### Looking among crystals of three elements for one with the wanted band gap

The question here is which of 11 crystals of three elements has a band gap of 0.581 eV, within 0.090 eV. The band gap is calculated with LDA in GPAW, one candidate at a time. These values were computed on structures that had already been relaxed with PBEsol. The mean atomic mass of each candidate is already known and is listed below.

```
candidate         mean atomic mass (u)
TiVSi4 (F222)                       35
Hg2SeS (Cm)                        128
MgSiO3 (Cm)                         20
MnCo2Ni (P4/mmm)                    58
Mg2SnO4 (I-42d)                     33
Hf3Ti5N4 (Amm2)                     69
Mg3ZnO4 (Pm-3m)                     25
NbInO4 (Cmmm)                       45
GeSnO4 (Pmmm)                       43
HfSn2O6 (I4/mmm)                    57
TaAlO4 (P2/c)                       45
```

For crystals of three elements, earlier results suggest that the mean atomic mass and the band gap mostly move in opposite directions: a higher mean atomic mass tends to mean a smaller band gap. I chose the candidates with this in mind. I started with Mg2SnO4, which gave 2.025 eV. The value is too high, so the next choice was Hf3Ti5N4, whose mean atomic mass is higher at 69 u. It came out at 0.000 eV. The linear estimate from the last two results is a mean atomic mass of about 59 u. The remaining candidate nearest to that is MnCo2Ni, at 58 u, and it gave 0.000 eV. The value is too low, so the next choice was GeSnO4, whose mean atomic mass is lower at 43 u. It came out at 0.638 eV. That matches the target of 0.581 eV within the tolerance, so this is the crystal I was looking for. It took four runs to find it.